Among 15 crystals that contain silicon, one with a minimum direct gap of 2.598 eV ± 0.200 eV is sought. Each candidate is calculated in turn, using PBEsol in ABINIT.

Mean nearest-neighbour distance from earlier calculations, by candidate:

| candidate | mean nearest-neighbour distance (Å) |
|---|---|
| Zr2SiGeO8 (I-4) | 1.7866 |
| SiGeSn2O8 (Cmm2) | 1.8727 |
| Si3N4 (I-43d) | 1.7465 |
| Zr3SiO8 (R-3m) | 1.8947 |
| ZrSi5N8 (F-43m) | 1.8591 |
| SiPbS4 (I-4) | 2.1925 |
| SiO2 (I-42d) | 1.6165 |
| HfNiSi (half-Heusler) | 2.4802 |
| LiSiBO4 (I-4) | 1.5720 |
| SiC (zinc blende) | 1.8855 |
| TiSi2O6 (C2) | 1.6425 |
| Na2SiO3 (Cmc2_1) | 1.8466 |
| SiGeO4 (I-4) | 1.6457 |
| SiO2 (P4_12_12) | 1.6159 |
| Si3SnC4 (P3m1) | 1.9046 |

Guide for the choice: in earlier results on crystals that contain silicon, those with a larger mean nearest-neighbour distance mostly had a smaller minimum direct gap.

Candidate 1, SiPbS4: minimum direct gap 0.962 eV. That is too low. Next comes a crystal with a smaller mean nearest-neighbour distance: Si3SnC4, at 1.9046 Å. It gives 2.485 eV. This crystal is the one sought. Search complete.